Finding the pressure that gives BaSnO3 (cubic perovskite) a chosen band gap

For BaSnO3 (cubic perovskite), we search for the pressure at which the band gap equals 4.1 eV within 0.1 eV. All runs use HSE06@PBE in GPAW 26.7.0. The structures come from a prior relaxation with PBEsol. The set of possible settings consists of 0, 5, 10 and 20 GPa and nothing in between.

The first run, at 0 GPa, gives 2.6 eV. Since the first run sits at the end of the range and falls short, the next step goes the only way left. We try 10 GPa and obtain 3.4 eV.

A linear estimate puts the target at about 18.8 GPa. The closest available setting is 20 GPa, which yields 4.1 eV. We accept this result, since it falls within the tolerance around the target 4.1 eV. The search ends after three runs.

Below, the runs appear in the order in which we perform them.

| pressure (GPa) | band gap (eV) |
|---|---|
| 0 | 2.6 |
| 10 | 3.4 |
| 20 | 4.1 |